The task in this entry is to find, among 10 films with (100) faces that contain oxygen, one whose ionisation energy is 6.17 eV within 0.10 eV. Each candidate is calculated separately with PBEsol in Quantum ESPRESSO.

The mean nearest-neighbour distance of each candidate is known from earlier calculations and is listed below.

| candidate | crystal structure | film | mean nearest-neighbour distance (Å) |
|---|---|---|---|
| Ga3InO6(100) | – | 12 Å, In at the surface | 1.88 |
| Ta3P3S2O13(100) | – | 10 Å, S at the surface | 1.68 |
| BaSrHf2O6(100) | I-42m | 8.7 Å | 2.12 |
| SiGeO4(100) | P-42_1m | 8.6 Å | 1.77 |
| La2AlGaO6(100) | I4/m | 5.4 Å | 1.95 |
| ZrTiO4(100) | I-4m2 | 3.9 Å | 1.89 |
| Sr2ZrTiO6(100) | I4/m | 11.2 Å | 2.04 |
| AlGaO3(100) | C2/m | 17.5 Å | 1.85 |
| SiO2(100) | Pna2_1 | 5.1 Å | 1.62 |
| HfMoO5(100) | Pmn2_1 | 3.8 Å | 1.85 |

In earlier results for films with (100) faces that contain oxygen, crystals with a larger mean nearest-neighbour distance mostly had a lower ionisation energy. I rely on this when picking the next candidate. For SiGeO4(100), the first candidate, the result is 8.44 eV. Since the result lies above the target, I choose a candidate with a larger mean nearest-neighbour distance. It is BaSrHf2O6(100) (2.12 Å), and the result is 5.84 eV. On a straight line through the last two results the target lies at a mean nearest-neighbour distance of about 2.08 Å, so I go to Sr2ZrTiO6(100), which comes nearest among the rest at 2.04 Å. It yields 6.18 eV. This is the crystal I was looking for.